Which of 16 films with (10-10) faces has a surface energy of 0.446 J/m², within 0.100 J/m²? The surface energy is calculated for one candidate at a time with PBE in the unnamed code.

The table below summarises the mean nearest-neighbour distance for each candidate, taken from earlier calculations.

\begin{tabular}{lrrr}
\hline
candidate & crystal structure & film & mean nearest-neighbour distance (Å) \\
\hline
Co3Mo(10-10) & P6\_3/mmc & 8.8 Å & 2.46 \\
VMoN2(10-10) & P6\_3/mmc & 4.8 Å & 2.02 \\
AuSn(10-10) & NiAs type & 7.6 Å & 2.83 \\
LaInPt(10-10) & P-62m & 6.7 Å & 2.89 \\
HfN(10-10) & NiAs type & 8.2 Å & 2.22 \\
V2Tl4O7(10-10) & P-3m1 & 5.3 Å & 1.97 \\
TaW2(10-10) & CdI2 type & 7.9 Å & 2.62 \\
Mn3CdTe4(10-10) & P-3m1 & 11.0 Å & 2.83 \\
Ti3Ta3Cu2Ru4(10-10) & P-3m1 & 11.4 Å & 2.59 \\
TiS(10-10) & NiAs type & 11.3 Å & 2.42 \\
MgTe(10-10) & NiAs type & 11.0 Å & 2.94 \\
Pd(10-10) & hcp & 9.6 Å & 2.70 \\
Ti3CN2(10-10) & P-3m1 & 5.2 Å & 1.93 \\
Cs2BrCl(10-10) & R-3m & 4.4 Å & 3.29 \\
CdTe(10-10) & wurtzite & 16.1 Å & 2.83 \\
TaVC2(10-10) & R-3m & 4.4 Å & 1.98 \\
\hline
\end{tabular}

For films with (10-10) faces, earlier results suggest that the mean nearest-neighbour distance and the surface energy mostly move in opposite directions. Candidates with a larger mean nearest-neighbour distance are therefore expected to have a lower surface energy.

The first candidate is TiS(10-10), with a surface energy of 1.029 J/m². The value is too high, so the search turns to a larger mean nearest-neighbour distance: TaW2(10-10), at 2.62 Å, gives 3.376 J/m². The rule of thumb fails for TaW2(10-10), whose result moved away from the target. The mean nearest-neighbour distance is not all that counts, and further candidates are tried. Since the value is too high, the next crystal should have a larger mean nearest-neighbour distance. The choice is Cs2BrCl(10-10), at 3.29 Å, and it yields 0.166 J/m². The value is too low, so the search turns to a smaller mean nearest-neighbour distance: MgTe(10-10), at 2.94 Å, gives 0.402 J/m². The result matches the target of 0.446 J/m² within the tolerance, and this crystal is the one sought. The search ends after four runs.